Task: tune the biaxial strain in its plane until InGe2SbS5 (single layer) has a band gap of 0.84 eV, within 0.01 eV. All runs are r2SCAN in the unnamed plane-wave code. The available settings are limited to 0, +1.2, +2.4 and +3.6 %, and the answer must be sought among these.

Starting point 0 %, result 0.95 eV. Since the first run already used an extreme setting and its value was too high, the search can only move one way. +1.2 % is next and gives 0.94 eV.

That moved toward the target but fell short, so a run further on at +2.4 % gives 0.93 eV. The last step went the right way but not far enough, so we went on to +3.6 %. It gives 0.84 eV. This falls within the tolerance of the target, and the search ends after four runs.